**Finding the biaxial strain in the (001) plane that gives Fe6Co5Ni (Cmmm) a set density**

Unnamed-code calculations with PBEsol guide the search. The target is a density of 8.689 g/cm³ for Fe6Co5Ni (Cmmm), within 0.005 g/cm³. We vary the biaxial strain in the (001) plane. Our data set gives results at -1, -0.5, 0, +0.5 and +1 % only.

We begin with 0 %. This gives 8.670 g/cm³. Here stretching a crystal usually lowers its density. Our result is too low, so -0.5 % is the sensible next step. It yields 8.692 g/cm³. The result is within the tolerance, so no further run is needed. We interpolate between the runs. Exactly 8.689 g/cm³ comes at about -0.432 %.